**Selection of aluminium-doped crystals by substitution energy**

Question: which of 12 aluminium-doped crystals has a substitution energy of 0.937 eV, within 0.100 eV? Method: PBEsol in VASP, one candidate per run.

Earlier calculations provide these values of the change in volume per atom:

```
candidate   crystal structure                                                              defect  change in volume (%)
Ge2Sb2Te5                  Cm                                          Al-doped, cell of 36 atoms                -0.704
Cd3Hg3SeS5               P3m1                                          Al-doped, cell of 36 atoms                -0.781
Mg3ZnO4                 Pm-3m                                          Al-doped, cell of 64 atoms                 0.471
Hg2SeS                   P3m1                                          Al-doped, cell of 36 atoms                -0.802
Ga2InN3                P6_3mc                                          Al-doped, cell of 36 atoms                -0.446
Hf4Co7Ge6               Im-3m                                          Al-doped, cell of 34 atoms                 2.190
MgZn2O3                 P-3m1  Al-doped, +3% biaxial strain in the (0001) plane, cell of 24 atoms                 1.010
Si3GeO8                   R-3                                          Al-doped, cell of 24 atoms                 1.658
Sn4Se3S5                  R3m                                          Al-doped, cell of 24 atoms                -2.780
MnCoB4                   Pmm2                                          Al-doped, cell of 24 atoms                 2.334
SnSiO4                   Cmmm                                          Al-doped, cell of 24 atoms                 2.003
Mg2HfSiAs4                I-4                                          Al-doped, cell of 32 atoms                 0.650
```

Earlier results for aluminium-doped crystals show that a larger change in volume per atom mostly goes with a higher substitution energy. This guides the choice of candidates.

The first run is for Al-doped MnCoB4. Its substitution energy is 1.922 eV.

Too high. Al-doped MgZn2O3 is chosen next for its smaller change in volume per atom of 1.010 %. The result is 0.913 eV.

That is close enough to 0.937 eV. This crystal is the one looked for.